This entry records a search for the strain along [110] under uniaxial stress at which GaN (zinc blende) has a density of 6.04 g/cm³, to within 0.01 g/cm³. All runs use MACE-MPA-0 in MACE. The accessible settings are limited to -2.4, -1.6, -0.8 and 0 %, and the answer is therefore confined to these values.

The initial run at 0 % returned 5.95 g/cm³. Since the value so far is too low and stretching a crystal usually lowers its density, the search continued with −1.6 %. This run gave 6.01 g/cm³. The last two results, joined by a straight line, indicate roughly −2.40 %. At −2.4 %, the closest setting, the result was 6.04 g/cm³. The result agrees with the target of 6.04 g/cm³ within the tolerance, so no further runs are needed. The search took three runs.